Search for a target density among crystals of space group R-3m

The density of 13 crystals of space group R-3m is calculated one candidate at a time, with vdW-DF-C09 in SIESTA, until one comes within 0.10 g/cm³ of 7.02 g/cm³.

Known values of the mean atomic mass for all candidates are given in the table.

| candidate | mean atomic mass (u) |
|---|---|
| Sb10Te3 | 123.11 |
| TlBiSe2 | 142.83 |
| MgZnTe2 | 86.22 |
| Ga2Te3 | 104.45 |
| Sc2Se3 | 65.37 |
| MgZnSe2 | 61.91 |
| NaBiSe2 | 97.48 |
| NiCl2 | 43.20 |
| Zr2Hf3N5 | 78.80 |
| Sb2Se3 | 96.09 |
| MgZn3Ge2O8 | 35.26 |
| Y2Sc3N5 | 38.27 |
| NiSb2Te4 | 116.09 |

In selecting candidates, use was made of the observation that crystals of space group R-3m with a higher mean atomic mass mostly have a higher density, according to earlier results.

The first calculation, for Sc2Se3, yields a density of 4.63 g/cm³.

The result lies below the target, so Ga2Te3, whose mean atomic mass is higher at 104.45 u, is calculated next. It yields 6.46 g/cm³.

By a straight line through the last two points, the target corresponds to a mean atomic mass of about 116.41 u. NiSb2Te4, with 116.09 u, is the closest of the remaining crystals and gives 7.02 g/cm³.

Its value lies within the tolerance, and it is thus the crystal sought.